The question here is at which isotropic strain the band gap of AlN (zinc blende) reaches 3.86 eV, within 0.01 eV. Calculations with r2SCAN in the unnamed code are used to answer it. Calculations are available only at the following settings: 0, +0.5, +1, +1.5, +2, +2.5 and +3 %.

At +1 %, the first run gives 3.92 eV.

The value is too high, and the direction to move is not yet known, so a second run follows at +1.5 %. It yields 3.90 eV.

A linear estimate from the last two points puts the target near +2.50 %, so we run at +2.5 %, the closest setting, and obtain 3.88 eV.

Following a straight line through the previous two results leads to about +3.50 %, so the next run is at +3 %. It gives 3.86 eV.

Since this agrees with 3.86 eV within the tolerance, the search is complete after four runs.